**Biaxial strain in the (001) plane as a control parameter for the band gap of PbO2 (rutile)**

It is to be determined at which biaxial strain in the (001) plane the band gap of PbO2 (rutile) reaches 0.29 eV, within 0.02 eV. This is answered by calculations with HSE06 in VASP. Prior to these calculations, all structures were relaxed with r2SCAN. Runs are possible at the following settings only: 0, +1, +2 and +3 %.

At 0 %, a value of 0.00 eV is obtained in the first run. Because the first run was placed at the end of the available range and its value was too low, the search is restricted to the settings on one side. The next run uses +1 %, and 0.21 eV is obtained. To continue the change that moved the value toward the target, the next run is placed at +3 %. The result is 0.39 eV. The last two runs are joined by a straight line, which meets the target at roughly +1.9 %. A run at +2 %, the nearest available setting, yields 0.30 eV. This result is accepted as within the tolerance, and the search is concluded.